We seek the pressure for which the calculated exciton binding energy of SO2 (Aea2) equals 3.578 eV within 0.090 eV. All runs use HSE06+BSE in VASP. The crystal structures were relaxed beforehand with HSE06+D3. Calculations are available only at the following settings: 0, 1.5, 3 and 6 GPa.

The first run, at 3 GPa, gives 3.083 eV. The value is below the target. Since a single point gives no direction, a second run follows at 6 GPa. It gives 2.449 eV. A straight line through the last two runs reaches the target at about 0.7 GPa. The nearest available setting is 0 GPa, which gives 4.208 eV. A straight line through the last two points puts the target near 2.1 GPa. We run at 1.5 GPa, the nearest available setting, and obtain 3.527 eV. This meets the target of 3.578 eV within the tolerance. The search is complete.

The following table gives the runs in the sequence in which they were carried out.

```
pressure (GPa)  binding energy of the lowest direct exciton (eV)
3                                                          3.083
6                                                          2.449
0                                                          4.208
1.5                                                        3.527
```